# Search for the pressure that gives TiTaSi4 (F222) a target lattice parameter c

For TiTaSi4 (F222), the pressure is varied until the lattice parameter c equals 8.63 Å within 0.01 Å. All runs use PBE in VASP. Only the settings 0, 4, 8, 12 and 16 GPa can be used for runs.

The first run is made at 16 GPa. Result: 8.45 Å. The value so far is too low. Since pressure usually shortens the lattice parameters, 8 GPa was run next. It gave 8.54 Å.

The last two runs, joined by a straight line, point to about 0.0 GPa. At 0 GPa, the nearest available, 8.63 Å is obtained. The target of 8.63 Å is met within the tolerance. The search is complete after three runs.